Among 12 crystals of space group I4/mmm that contain nickel, we look for a degree of spin polarisation near the Fermi level of 17 %, allowing 2 %. Candidates are calculated one after another with WC in FLEUR. The geometries used here come from earlier relaxations with PBE. Each candidate's mean atomic mass is already available, as shown below.

```
candidate  mean atomic mass (u)
Fe2Ni3Pt2                  96.8
FeNi3                      58.0
Ni2Cu                      60.3
MnNi2Pd                    69.7
Mn2Ni                      56.2
Fe2Ni3                     57.6
MnFe3Ni4                   57.2
Co2NiCu                    60.0
Ni2PdPt                   104.7
Fe2Ni                      56.8
MnNi4Ag3                   76.7
Ni2Pt                     104.2
```

In earlier results for crystals of space group I4/mmm that contain nickel, candidates with a higher mean atomic mass were mostly those with a higher degree of spin polarisation near the Fermi level. This informs which one we try next.

Starting with Co2NiCu, we obtain a degree of spin polarisation near the Fermi level of 73 %. To bring the value down, the search moves to a lower mean atomic mass and takes Mn2Ni (56.2 u), which gives 16 %. This is the crystal we were after, which completes the search.